The uniaxial stress of Al2GaIn4P7 (R3m) is to reach 2.3 GPa, within 0.2 GPa, by choice of the strain along [11-20] under uniaxial stress. Runs use SevenNet-0+D3(BJ) in SevenNet. Runs are possible only at the following settings: -3, -1.5, +1.5 and +3 %.

At +1.5 % the result is 1.1 GPa. So far the result is too low, and because more stretching needs more tensile stress, the search moves to +3 %: 2.3 GPa. This meets the target within the tolerance. The search ends after two runs.